Tuning the entropy at 298 K of LiI (rock salt) by pressure

For LiI (rock salt), the question is which pressure gives an entropy at 298 K of 37.5 J/(K·mol of atoms) within 0.3 J/(K·mol of atoms). Each run is a PET-OMAD-S calculation in UPET. Calculations are available only at 0, 1.5, 3 and 6 GPa.

Starting at 0 GPa, the run gives 41.9 J/(K·mol of atoms).
Because the first run, at the end of the range, gave too high a value, all remaining candidates lie on one side. The next is 1.5 GPa, with a result of 39.3 J/(K·mol of atoms).
By linear estimate from the last two runs, the target lies near 2.5 GPa. The run at 3 GPa, the closest setting available, gives 37.5 J/(K·mol of atoms).
This value is close enough to 37.5 J/(K·mol of atoms), so no further runs are needed. Total: three runs.

The table that follows lists each run described above, in order.

\begin{tabular}{lr}
\hline
pressure (GPa) & entropy at 298 K (J/(K·mol of atoms)) \\
\hline
0 & 41.9 \\
1.5 & 39.3 \\
3 & 37.5 \\
\hline
\end{tabular}